The question is which of 11 crystals of two elements has a longitudinal speed of sound of 7.68 km/s, within 0.10 km/s. The longitudinal speed of sound is calculated with optB88-vdW in CP2K, one candidate at a time.

Earlier calculations supply the volume per atom of the candidates, which the table below collects.

| candidate | structure | volume per atom (Å³) |
|---|---|---|
| SiGe | wurtzite | 22.2 |
| HfZn | CsCl type | 18.0 |
| ZnS | rock salt | 16.8 |
| PdP2 | Pa-3 | 16.3 |
| NbN | rock salt | 11.0 |
| TaSe2 | Pa-3 | 22.0 |
| NbP | I4_1md | 16.2 |
| SiGe | P-6m2 | 22.1 |
| AuSi | NiAs type | 18.6 |
| ZnS | zinc blende | 20.3 |
| AlN | zinc blende | 10.6 |

In crystals of two elements, as earlier results show, the longitudinal speed of sound mostly falls as the volume per atom rises, being lower where the volume per atom is larger, and the choice follows this.

1. Starting with SiGe (wurtzite), the result is 6.20 km/s.
2. Since the result is too low, AuSi is taken next, with its smaller volume per atom of 18.6 Å³. It gives 3.46 km/s.
3. The rule of thumb fails for AuSi, whose result moved away from the target, so more than the volume per atom is at work. The search goes on. Since the result is too low, NbN is taken next, with its smaller volume per atom of 11.0 Å³. It gives 7.67 km/s.

This crystal is therefore the one sought, found after three runs.